Share of N replaced by C and the lattice parameter a of ZrN (rock salt)

The aim was to find the share of N replaced by C at which the lattice parameter a of ZrN (rock salt) reached 4.6414 Å, within 0.0060 Å. Each run was a PBEsol calculation in Quantum ESPRESSO 7.5. The settings open to the runs were limited to 0, 25, 50, 75 and 100 %.

The starting point was 50 %, where the value came out as 4.6102 Å. Since the result was too low and a single run did not show the direction, 25 % was tried next. The value there was 4.5809 Å. From the last two runs, a linear estimate placed the target near 77 %. The closest setting that could be used was 75 %, where the value was 4.6395 Å. The result matched the target of 4.6414 Å within the tolerance, and no further runs were made.